**Al2Ru (I4/mmm): biaxial strain in the (001) plane required for a given volume per atom**

For Al2Ru (I4/mmm), which biaxial strain in the (001) plane gives a volume per atom of 13.62 Å³ within 0.02 Å³? Calculations with MACE-MPA-0 in MACE decide. Runs can be made only at -1, -0.5, 0, +0.5 and +1 %.

First run, at +1 %: 13.97 Å³. The value so far is too high. Since stretching a crystal usually gives it more volume, the next setting is +0.5 %, on the side this indicates. It gives 13.88 Å³. The last two runs, joined by a straight line, put the target near -0.94 %. Run at -1 %, the closest available: 13.61 Å³. 13.61 Å³ at -1 % is within the tolerance. Search finished after three runs.

The runs, in order of execution:

```
strain (%)	volume per atom (Å³)
1	13.97
0.5	13.88
-1	13.61
```